The goal is a volume per atom of 15.328 Å³ for Ni2SbAs (P-6m2), give or take 0.010 Å³. The question is what strain along [11-20] under uniaxial stress gets there. We use PBEsol calculations in the unnamed code to find out. Runs were possible at a fixed set of settings only. These were -1.5, 0, +1.5 and +3 %.

The first run is at 0 %. It gives 15.388 Å³.

The search tries -1.5 % next and gets 15.324 Å³. The reason for this choice is simple. The value was too high, and stretching a crystal usually gives it more volume.

This is close enough to the target of 15.328 Å³. The search stops after two runs.

To hit 15.328 Å³ exactly, the setting would be roughly -1.41 %, judging by interpolation between the runs.